Which of 10 crystals that contain osmium has a formation energy of -1.278 eV/atom, within 0.090 eV/atom? To answer this, we run PBE+U calculations in VASP 6.6.1, one candidate at a time. Earlier calculations give the volume per atom of each candidate, as listed below.

```
candidate    structure  volume per atom (Å³)
Eu2Al2Ga6Os     P4/mmm                  20.2
GdTbOs2Sn4        Immm                  23.7
EuOs4Bi12         Im-3                  28.1
Ca2VOsO6        P2_1/c                  11.7
Gd2OsC4           Ibam                  14.4
EuOs2Si2          Fddd                  19.5
CrOsO5            C2/c                  16.0
EuOs4Sb12         Im-3                  24.7
Sr2MnOsO6         I4/m                  13.1
Gd2OsSi3      P6_3/mmc                  19.7
```

The choice follows a trend from earlier results. In crystals that contain osmium, the formation energy is mostly higher when the volume per atom is larger. We begin the search with Gd2OsC4. Its formation energy comes out as -0.146 eV/atom. To bring the result down, we look for a crystal with a smaller volume per atom. Ca2VOsO6, at 11.7 Å³, gives -2.584 eV/atom. Drawing a straight line through the last two points, we find the target at a volume per atom of roughly 13.1 Å³. We choose Sr2MnOsO6, whose volume per atom of 13.1 Å³ lies closest, and obtain -2.419 eV/atom. For the target of -1.278 eV/atom, the rule and the results so far narrow the volume per atom to the range between 13.1 Å³ and 14.4 Å³. None of the remaining candidates lies in that range, so the search finds no crystal. Gd2OsC4's value of -0.146 eV/atom is the closest I obtain.